8 films with (110) faces. Looking for an ionisation energy of 5.6 eV (within 0.1 eV). One calculation per candidate, PBEsol in CP2K 2026.2.

The table lists the band gap for each candidate. These values come from earlier calculations.

```
candidate,crystal structure,film,band gap (eV)
LaVO4(110),I4_1/amd,10.5 Å,2.9
Ga5Sb2As3(110),–,"10 Å, Sb at the surface",0.2
CsRbCl2(110),P4/mmm,13.5 Å,4.6
Y2Si2O7(110),C2/m,5.4 Å,3.7
GaAs(110),–,"10 Å, As at the surface",0.6
Li3Sb(110),Fm-3m,6.9 Å,0.7
InP(110),zinc blende,8.4 Å,1.3
GaN(110),zinc blende,6.4 Å,1.6
```

Earlier results on films with (110) faces: band gap and ionisation energy mostly rise together. A larger band gap usually means a higher ionisation energy. This guides which candidate to try. Started with Li3Sb(110). Got 4.4 eV. Under target, so larger band gap next. Candidate LaVO4(110), band gap 2.9 eV. Result: 7.1 eV. Linear estimate: band gap near 1.7 eV. Nearest remaining candidate is GaN(110), at 1.6 eV. Got 5.8 eV. Linear estimate for band gap: 1.4 eV. InP(110) is closest among those left, with 1.3 eV. Value 5.4 eV. Search stopped. The results so far and the search rule say the wanted crystal should have a band gap between 1.3 eV and 1.6 eV. No untried candidate falls in that range. Closest result: InP(110), with 5.4 eV.